# Controlling the volume per atom of La2LuYO6 (P3m1) through the biaxial strain in the (0001) plane

The aim was to find the biaxial strain in the (0001) plane at which the volume per atom of La2LuYO6 (P3m1) reached 14.812 Å³ within 0.020 Å³. This was determined from SevenNet-l3i5 calculations in SevenNet 0.13.0. The grid of settings comprised -3, -2, -1 and 0 % only.

A first calculation was made at 0 % and gave 14.941 Å³. The value obtained so far was too high. Since stretching a crystal usually gives it more volume, the next run used -1 %, which gave 14.822 Å³. This was within the tolerance, and the search ended.